The goal is a formation energy of -0.1688 eV/atom, within 0.0400 eV/atom, among 11 crystals that contain aluminium. The candidates are calculated one by one with LDA in CP2K 2026.2. Below is the volume per atom of every candidate as obtained in earlier calculations.

| candidate | volume per atom (Å³) |
|---|---|
| Al4TeSeS2 (Pm) | 24.99 |
| AlSb (rock salt) | 22.62 |
| Al2Ga4SbAs2P3 (Cm) | 21.84 |
| Al2GaInN4 (I-42m) | 11.56 |
| AlGa5Sb5As (Pmm2) | 26.88 |
| AlGa3Sb4 (P3m1) | 27.91 |
| Ti3AlC (Pm-3m) | 13.81 |
| Al3GaSb2As2 (Pm) | 25.14 |
| Sc2AlGaSe6 (R3) | 22.07 |
| AlGa3AsN3 (P3m1) | 13.38 |
| Al2SeS (P3m1) | 22.39 |

For crystals that contain aluminium, earlier results suggest that the volume per atom and the formation energy mostly rise together, so those with a larger volume per atom tend to have a higher formation energy. This guides the choice. For Al2GaInN4, the first candidate, the calculation yields -1.1001 eV/atom. Because the result is too low, we choose Al3GaSb2As2 next, whose volume per atom of 25.14 Å³ is larger. Its value is -0.2880 eV/atom. The linear estimate from the last two results is a volume per atom of about 27.13 Å³, so we take AlGa5Sb5As, whose volume per atom of 26.88 Å³ is nearest among those left. It gives -0.1836 eV/atom. That matches the target of -0.1688 eV/atom closely enough, and this crystal is the one the search was after.